I looked for the pressure at which the lattice parameter c of HfTiO4 (Pmmn) reaches 10.052 Å, within 0.020 Å, by calculating it with PET-MAD-S 1.6 in UPET 0.3.1. Only 0, 5, 10, 15 and 20 GPa can be used as settings.

At 20 GPa, the first calculation yields 9.962 Å.

I found the value to be too low. As pressure usually shortens the lattice parameters, the next setting to try was 15 GPa, and it gave 10.054 Å. This is within the tolerance of the target, so I stopped the search here.